The aim is to identify, from 14 crystals that contain phosphorus, a crystal whose density equals 3.305 g/cm³ with a tolerance of 0.200 g/cm³. Candidates are calculated one after another with PBE+D3(BJ) in GPAW.

The table below lists the previously known mean atomic mass of each candidate.

| candidate | structure | mean atomic mass (u) |
|---|---|---|
| AsPN2Cl4 | Cm | 34 |
| Ga3As2P | Cm | 65 |
| MoGeP2F4 | Amm2 | 38 |
| BP | Fmm2 | 21 |
| In2PI | P3m1 | 97 |
| VTlP2Br2 | P-6m2 | 80 |
| AsPTe3 | C2/m | 98 |
| LiInPCl | R3m | 47 |
| VPBr | P3m1 | 54 |
| PtPI | P3m1 | 118 |
| Al4Ga2SbAs4P | C222 | 58 |
| Si2AsP | Cm | 41 |
| Al3SbAsP | Cm | 51 |
| VPC2 | P6_3mc | 26 |

Among crystals that contain phosphorus, previous calculations show that a higher mean atomic mass generally accompanies a higher density. The selection is informed by this correlation.

The initial calculation, for AsPTe3, returns a density of 6.236 g/cm³. The result is above the target, so Al3SbAsP, with a lower mean atomic mass of 51 u, is calculated next and gives 3.594 g/cm³. From a linear estimate through the last two points, the target should lie at a mean atomic mass of approximately 46 u. We therefore calculate LiInPCl (47 u), the nearest remaining candidate, obtaining 3.521 g/cm³. As this exceeds the target, a crystal with a lower mean atomic mass is chosen next: MoGeP2F4, with 38 u, which gives 3.227 g/cm³. Agreement with 3.305 g/cm³ is achieved within the tolerance, identifying this crystal as the one sought.